**Adjusting the mean nearest-neighbour distance of Ge2SeS (R-3m) by varying the pressure**

This section shows how the pressure needed for a mean nearest-neighbour distance of 2.7080 Å in Ge2SeS (R-3m) can be found by calculation. We accept a deviation of 0.0040 Å and use r2SCAN in VASP 6.6.1. The calculations can be carried out only at the following settings: 0, 2, 4 and 6 GPa.

A first calculation is made at 0 GPa. The result is 2.7348 Å.

The value so far is too high. We know that pressure usually brings the atoms closer together, so the next setting to try is 2 GPa. It gives 2.7084 Å.

The value of 2.7084 Å at 2 GPa lies within the tolerance of the target, 2.7080 Å, so no further runs are required. The search took two runs.